The aim is to find the share of Mg replaced by Cd at which MgZnO2 (R3m) has a transverse speed of sound of 3.2 km/s within 0.1 km/s, using SevenNet-l3i5 calculations in SevenNet 0.13.0. Runs are available only at 0, 33.3, 66.7 and 100 %.

The first run, at 100 %, gives 2.0 km/s. The starting run, at the edge of the range, returned a value below the target. This leaves settings on a single side. The run with 33.3 % follows and yields 2.7 km/s. The step helped but did not suffice. At 0 %, further along, the result is 3.2 km/s. This is within the tolerance, and the search ends.